Locating a wanted minimum direct gap among crystals that contain sulfur

Which of the 13 crystals that contain sulfur reaches a minimum direct gap of 1.71 eV, within 0.05 eV, follows from calculations with PBE in GPAW with local orbitals, run for one candidate at a time. The following table lists the mean atomic mass of each candidate, which is already known.

```json
[
  {"candidate": "BeCdSeS (Cm)", "mean atomic mass (u)": 58.1},
  {"candidate": "Mg2TeS (P-4m2)", "mean atomic mass (u)": 52.1},
  {"candidate": "AgGaS2 (I-42d)", "mean atomic mass (u)": 60.4},
  {"candidate": "ZnCd3S4 (P-43m)", "mean atomic mass (u)": 66.4},
  {"candidate": "ScAgTeS (P1)", "mean atomic mass (u)": 78.1},
  {"candidate": "Mg2Hg3Te4S (Cm)", "mean atomic mass (u)": 119.3},
  {"candidate": "BaS2 (Cmmm)", "mean atomic mass (u)": 67.2},
  {"candidate": "HfS2 (P4_2/nmc)", "mean atomic mass (u)": 80.9},
  {"candidate": "Zn2BeSeS2 (P3m1)", "mean atomic mass (u)": 47.1},
  {"candidate": "CdPbSeS (R3m)", "mean atomic mass (u)": 107.7},
  {"candidate": "Mg2SeS (P3m1)", "mean atomic mass (u)": 39.9},
  {"candidate": "HfSn3S8 (R-3m)", "mean atomic mass (u)": 65.9},
  {"candidate": "Zn2CdHgS4 (P3m1)", "mean atomic mass (u)": 71.5}
]
```

In earlier results for crystals that contain sulfur, the minimum direct gap is mostly smaller when the mean atomic mass is higher. The candidates are chosen with this in mind. The search starts with Mg2Hg3Te4S, whose minimum direct gap comes out at 0.20 eV. That is too low, so the next candidate has a lower mean atomic mass: ZnCd3S4, with a mean atomic mass of 66.4 u. It gives 1.24 eV. A straight line through the last two results reaches the target at a mean atomic mass near 42.5 u. Nearest among those left is Mg2SeS (39.9 u), with a result of 2.64 eV. A linear estimate from the last two results places the target near a mean atomic mass of 57.5 u. The closest candidate left is BeCdSeS, at 58.1 u, which yields 1.62 eV. Too low. A candidate with a lower mean atomic mass follows, namely Mg2TeS at 52.1 u, and yields 1.74 eV. With this match, the search concludes after five runs.